At which pressure does the band gap of Cs2Pb2Br3Cl3 (P-4m2) come to 1.569 eV, within 0.020 eV? The search answers this with PBE+D3(BJ) calculations in VASP. Atomic positions and cells were relaxed beforehand with PBEsol. Calculations are available only at 0, 1, 2 and 4 GPa.

The starting point is 2 GPa. There the value is 1.402 eV. The target is higher than this. To learn which way to go, a second run is made at 0 GPa. It yields 1.735 eV.

A straight line through the last two runs reaches the target at about 1.0 GPa. The nearest available setting is 1 GPa. It gives 1.563 eV. This value is close enough to the target. The search is complete.

Below, each run appears as one row. The rows follow the order in which the runs were made.

| pressure (GPa) | band gap (eV) |
|---|---|
| 2 | 1.402 |
| 0 | 1.735 |
| 1 | 1.563 |